For Ge2TeSe (Pmn2_1), the biaxial strain in the (010) plane is sought at which the band gap comes to 1.07 eV (within 0.04 eV). The runs use GLLB-SC in GPAW 26.7.0. All calculations use structures relaxed earlier with r2SCAN+rVV10. The accessible settings are limited to -1.2, 0, +1.2 and +2.4 %.

The first run, at 0 %, gives 0.74 eV. The value is below the target, but one run cannot show the direction. At +1.2 % the result is 1.07 eV. The target 1.07 eV is met within the tolerance, and the search ends.